Which of the crystals of four elements has the band gap I want?

Which of 10 crystals of four elements has a band gap of 2.83 eV, within 0.20 eV? I calculated the band gap with HSE06@PBE in GPAW, one candidate at a time. The geometries were relaxed beforehand, using PBE.

Here is the mean atomic mass of each candidate, known in advance:

| candidate | structure | mean atomic mass (u) |
|---|---|---|
| AlGaAg2O4 | P-3m1 | 47.1 |
| MgBe2Pb2S5 | C2/m | 61.7 |
| RbAgAu6S4 | Cm | 125.3 |
| HfSiSnO6 | P2 | 46.8 |
| Li2BiPF12 | P-1 | 30.1 |
| Y2AlGaO6 | R3 | 37.1 |
| AlIn2AsP2 | Cm | 65.6 |
| Zn2GaIn3O8 | R-3m | 48.1 |
| BiSb3Te5Se | Cm | 129.1 |
| Li2MoSnO6 | R3 | 32.5 |

For crystals of four elements, earlier results show a clear tendency: a higher mean atomic mass mostly comes with a smaller band gap. I let this guide the choice.

I started with BiSb3Te5Se, which gives 0.61 eV.

That is too low, so next comes a crystal with a lower mean atomic mass: AlIn2AsP2, with 65.6 u. It gives 1.39 eV.

Since the value is too low, I chose Y2AlGaO6, with a mean atomic mass of 37.1 u, which is lower. The result is 5.07 eV.

The linear estimate from the last two results is a mean atomic mass of about 54.4 u. Zn2GaIn3O8, with 48.1 u, is nearest among those left and gives 2.76 eV.

So this is the crystal the search was meant to find.